Using MACE-MPA-0+D3(BJ) in MACE 0.3.16, we will search for the strain along [0001] under uniaxial stress at which the transverse strain of ZnGeN2 (R3m) comes to −0.393 %, allowing a deviation of 0.040 %. Before you choose, check which settings are available. The calculations exist only for -2, -1, +1 and +2 %.

At −1 %, the first run comes out at 0.202 %. So far the value is too high. Since a crystal that is stretched in one direction usually shrinks across it, the next setting should lie on the side this points to, so we try +1 %. It gives −0.193 %. Using a straight line through the two latest results, the estimate is about +2.0 %. The closest setting we can use is +2 %, and it yields −0.375 %. That is within the tolerance of the target, so the search is finished.